**Share of Si replaced by Ru as a control on the lattice parameter c of SiO2 (rutile)**

Using PBEsol in VASP 6.6.1, the share of Si replaced by Ru is varied until the lattice parameter c of SiO2 (rutile) lies within 0.020 Å of 2.813 Å. Only the settings 0, 25, 50, 75 and 100 % were available for the runs.

With the setting at 0 %, the first result is 2.683 Å.

With the first setting already at the limit of the range and its result too low, every remaining candidate lies on one side. Next in line is 25 %, with a result of 2.805 Å. This is within the tolerance, and the search ends after two runs.